Grüneisen parameter among crystals that contain indium

We search 14 crystals that contain indium for a Grüneisen parameter of 1.951, within 0.080. The calculations use PET-OMAD-S in UPET 0.3.1. One candidate is done at a time. From earlier calculations, the bulk modulus is known for every candidate. It is listed below.

```
candidate           bulk modulus (GPa)
InPt3 (Cu3Au type)               202.9
ScInAu2 (Heusler)                110.2
ScInAg2 (Heusler)                 91.7
Ga2InP3 (Imm2)                    73.2
Al3InAs4 (R3m)                    63.4
InPt5P (P4/mmm)                  218.8
Ga3InN4 (Cm)                     165.3
In2CuAgTe4 (I-4)                  45.6
GaIn2AsP2 (I-4m2)                 64.5
Al3InSb4 (R3m)                    48.7
Na2In2Se3S (Cm)                   41.7
Al2InP3 (Imm2)                    76.2
In4AsP3 (I-42m)                   61.9
Li2GaInTe4 (I-4)                  26.9
```

Earlier data on crystals that contain indium help here. Those with a higher bulk modulus tend to have a larger Grüneisen parameter. So the bulk modulus points to the next candidate. The search begins with Al3InSb4, whose Grüneisen parameter is 0.385. Since the result is too low, the next candidate has a higher bulk modulus. This is InPt3, with 202.9 GPa. Its result: 2.615. By a linear estimate the target lies at a bulk modulus near 157.0 GPa. Among those left, Ga3InN4 is closest (165.3 GPa). Its result: 0.805. The search ends without a match. The results so far and the search rule place the wanted bulk modulus between 165.3 GPa and 202.9 GPa. No untried candidate has a bulk modulus in that range. The closest result was that of InPt3, at 2.615.